The aim here is to find the biaxial strain in the (001) plane at which the volume per atom of GaAl3N4 (Cm) equals 10.668 Å³ to within 0.010 Å³. The calculations use PBE+D3 as implemented in CP2K 2026.2. Calculations are available only at -1, -0.5, 0, +0.5 and +1 %.

The search starts at 0 %, where the result is 10.775 Å³. So far the value is too high. It is known that stretching a crystal usually gives it more volume. The next run accordingly used −0.5 % and obtained 10.701 Å³. The last step went in the right direction but not far enough, so the next run is made further on, at −1 %. It gives 10.629 Å³. The search ends without a suitable setting. The target 10.668 Å³ lies between the results for the neighbouring settings −1 % and −0.5 %, but neither falls within the tolerance. The closest is −0.5 %, with 10.701 Å³, and a straight line between the two results reaches the target at about −0.73 %.

Every run mentioned above appears in the following table, ordered as the runs were carried out.

```
strain (%)  volume per atom (Å³)
0                         10.775
−0.5                      10.701
−1                        10.629
```